### Strain along [001] under uniaxial stress that gives ZrTi5CrN7 (I4mm) the wanted mean nearest-neighbour distance

At which strain along [001] under uniaxial stress does the mean nearest-neighbour distance of ZrTi5CrN7 (I4mm) come to 2.0351 Å? The answer is found by calculations with MACE-MPA-0 in MACE. A deviation of up to 0.0020 Å is accepted. Runs are possible only at the following settings: -3, -2, -1 and 0 %.

At 0 %, the first run gives 2.0712 Å. The value so far is too high. Since stretching a crystal usually moves its atoms apart, the next setting is taken from the side this points to. That setting is -1 %. It gives 2.0601 Å. A straight line through the last two runs reaches the target at about -3.3 %. The nearest available setting is -3 %. The run at -3 % gives 2.0361 Å. This meets the tolerance. The workflow ends the search.